Among 12 crystals of four elements, one with a maximum zone-centre phonon frequency without LO shift of 220.06 cm⁻¹, within 40.00 cm⁻¹, is sought. Each candidate gets a separate PBEsol calculation in Quantum ESPRESSO. The table lists the volume per atom for each candidate, taken from earlier calculations.

```
candidate           volume per atom (Å³)
ZrAl2PbO6 (P4/mmm)                 10.15
MgZrInIr (F-43m)                   17.59
CaGaSiH (P3m1)                     16.44
K2NbSbO6 (P4/mmm)                  12.62
Cs2NbSbO6 (P4/mmm)                 13.87
Na3CaYTe4 (P-43m)                  37.45
SrTiGaIr (F-43m)                   17.52
CaAlSiH (P3m1)                     16.72
Ca2ScRuO6 (Fm-3m)                  12.09
Ba2NbAlO6 (Fm-3m)                  12.58
Sr2NbAlO6 (Fm-3m)                  11.71
Cs2AgBiCl6 (Fm-3m)                 30.44
```

The choice draws on earlier results for crystals of four elements: there, a larger volume per atom usually comes with a lower maximum zone-centre phonon frequency without LO shift.

The first run, on Sr2NbAlO6, yields 842.34 cm⁻¹. This is too high, so the next candidate has a larger volume per atom: Cs2AgBiCl6, at 30.44 Å³. It gives 274.03 cm⁻¹. A larger volume per atom should lower the result, so Na3CaYTe4 (37.45 Å³) follows and gives 224.43 cm⁻¹. The search ends here. This crystal meets the target of 220.06 cm⁻¹.